The task in this exercise is to find the biaxial strain in the (100) plane that brings the volume per atom of V2Zn3O8 (Cmce) to 11.88 Å³, to within 0.01 Å³, using PBE as implemented in VASP. Calculations are available only at the following settings: 0, +0.8, +1.6 and +2.4 %.

The first run, at 0 %, gives 11.60 Å³. Physics tells us that stretching a crystal usually gives it more volume. With the current value too low, the search moves to +0.8 %, which gives 11.69 Å³. Drawing a straight line through the last two points gives an estimate of about +2.49 %. We run the nearest setting, +2.4 %, and get 11.88 Å³. Here the result meets the target within the tolerance, and the search is complete after three runs.